For Al3GaO6 (R3), the lattice parameter c should reach 14.226 Å, within 0.060 Å. The task is to find the share of Al replaced by In at which this happens. Each run is a vdW-DF-cx calculation in SIESTA. Results can be computed for 0, 33.3, 66.7 and 100 %, but not for any other setting.

A first run is made at 0 %. It gives 13.140 Å. The first result, taken at the outermost setting, was under the target. The search can only move one way from there, so 66.7 % followed, giving 13.562 Å.

The last step went the right way but not far enough. The next run is therefore at 100 %, further on. It gives 14.256 Å. This value is close enough to 14.226 Å. No further runs are needed. Interpolation between the runs suggests that 14.226 Å is reached exactly at about 98.6 %.